I looked for the biaxial strain in the (001) plane at which KTiCuN2 (P-4m2) has a mean nearest-neighbour distance of 2.1708 Å, allowing 0.0007 Å either way, using PBEsol in GPAW 26.7.0. Please keep in mind that the runs are restricted to -0.5, 0, +0.5 and +1 %.

The starting point was 0 %, where the result was 2.1658 Å.

It is known that stretching a crystal usually moves its atoms apart. As the value was too low, the next run used +0.5 %, and the result was 2.1704 Å. As this is within the tolerance, no further runs were needed. The search took two runs in total.